**Screening crystals of three elements for a target mean nearest-neighbour distance**

The aim is to find, among 14 crystals of three elements, one with a mean nearest-neighbour distance of 1.84 Å, to within 0.03 Å. The mean nearest-neighbour distance is calculated with SevenNet-l3i5 in SevenNet 0.13.0, one candidate at a time.

Each candidate's mean atomic mass is known in advance:

```
candidate  structure  mean atomic mass (u)
CdPbS2           R3m                    96
FePtP          P-62m                    94
Y6MgAg         P-6m2                    83
ZnN2O6          Pa-3                    21
La5ScO9         P3m1                    59
La2MgO4       I4/mmm                    52
LaNbO4        Pmc2_1                    49
InAuO         P4/mmm                   109
CoPdF4          Cmmm                    40
HfCdO3           R32                    68
SiGe6O8       P6_3mc                    39
Al2AsP          Ima2                    40
Ti3SiO8         P2/m                    25
In2PN          P-4m2                    69
```

For crystals of three elements, earlier data link a higher mean atomic mass to a larger mean nearest-neighbour distance in most cases, and this steers the selection.

The search starts with CoPdF4, which gives 2.05 Å. As the value is above the target, ZnN2O6 is chosen next for its lower mean atomic mass of 21 u. It yields 1.36 Å. A linear estimate from the last two results places the target near a mean atomic mass of 34 u. The closest remaining candidate is SiGe6O8, at 39 u, which gives 1.84 Å. This crystal is the one sought, and the search ends.